Matching a target volume per atom within a set of crystals of space group C2/m

To find a crystal with a volume per atom of 15.5 Å³ (tolerance 0.8 Å³) among 16 crystals of space group C2/m, we calculated candidates individually with PBE in CP2K 2026.2.

Known values of the mean atomic mass for all candidates are given in the following table.

```
candidate  mean atomic mass (u)
RbKLa2S4                     66
Al4Cu3                       43
BaSi2O5                      34
Cd2SeSO8                     39
Ga4SiO8                      33
MgZnGeO4                     32
Ca3PbO4                      49
Sr2HfRuO6                    55
CoNi4Si10                    38
Ba4NbSbS8                    73
Zn5Ni4Pt                     76
Sr2TaRuO6                    55
Bi                          209
InAg7O4                      78
CoNi2Pt                      93
Ge3Sn2Se5                    85
```

Earlier results for crystals of space group C2/m show that those with a higher mean atomic mass mostly have a larger volume per atom, and this trend guided the choice of candidates. For Ge3Sn2Se5, the first candidate, the calculated volume per atom is 24.8 Å³. With the value above the target, we turned to Ga4SiO8, whose mean atomic mass is lower at 33 u, giving 11.0 Å³. Assuming a linear relation between the last two points, the target corresponds to a mean atomic mass of roughly 50 u. Among the candidates left, Ca3PbO4 is closest at 49 u, and it yields 15.2 Å³. Accordingly, this is the crystal being sought, found after three runs.